The target is a minimum optical phonon frequency of 44.71 cm⁻¹ for SnSe (single layer). A deviation of up to 0.50 cm⁻¹ is acceptable. We change the biaxial strain in its plane and calculate with LDA in CP2K. Only the following settings can be chosen for a run: 0, +0.75, +1.5 and +2.25 %.

Let us start with 0 %. The result is 38.24 cm⁻¹. A result that is too low at the outermost setting leaves only one direction open. The subsequent run therefore used +1.5 %, for which the value was 44.69 cm⁻¹. We have hit the target within the tolerance. The search is over.